# Finding the pressure that gives SiH9C3Cl (P2_1/m) a chosen mean nearest-neighbour distance

For SiH9C3Cl (P2_1/m), we searched for the pressure at which the mean nearest-neighbour distance equals 1.2186 Å to within 0.0010 Å, using rVV10 as implemented in the unnamed code. The setting can take only the values 0, 2, 4 and 8 GPa, and no other values were available for the calculations.

At 0 GPa, the first calculation yields 1.2278 Å. Our value is too high. We know that pressure usually brings the atoms closer together, so the next setting to try is 2 GPa, and it yields 1.2247 Å. Fitting a straight line to the last two points gives an estimate of about 5.9 GPa. The next run is at the nearest available setting, 4 GPa, and gives 1.2217 Å. A straight line through the last two runs reaches the target at about 6.1 GPa. The nearest available setting is 8 GPa, which gives 1.2164 Å. Settings 4 GPa and 8 GPa are adjacent, and their results enclose the target of 1.2186 Å. Neither is close enough, however. The best available choice is 8 GPa, which gives 1.2164 Å. Drawing a straight line between the two results, one would expect the target near 6.3 GPa.